Biaxial strain in the (100) plane required for a target band gap in Ti2N2O (Cmc2_1)

The question here is at which biaxial strain in the (100) plane the band gap of Ti2N2O (Cmc2_1) reaches 2.09 eV, within 0.01 eV. Calculations with PBEsol in VASP 6.6.1 are used to answer it. Only the settings -3, -2, -1 and 0 % can be used for the calculations.

At -2 %, the first calculation gives 2.17 eV. The value is too high, and a single run does not indicate the direction. A second run at 0 % therefore follows, and it gives 2.10 eV. With this result inside the tolerance, the search for 2.09 eV is complete after two runs.